We want to find the biaxial strain in the plane normal to [001] that brings the volume per atom of BN (zinc blende) to 6.11 Å³, give or take 0.01 Å³, using r2SCAN in the unnamed code. Runs can be done at 0, +0.5, +1, +1.5, +2, +2.5 and +3 %, but not at any setting in between or beyond.

Our starting point is 0 %, which gives 5.88 Å³.

The value we have is too low, and we know that stretching a crystal usually gives it more volume. That points us to +0.5 %. This run gives 5.93 Å³.

Drawing a straight line through the last two points puts the target near +2.30 %, so we run at +2.5 %, the closest setting available, and get 6.11 Å³.

That falls close enough to 6.11 Å³, and the search is done.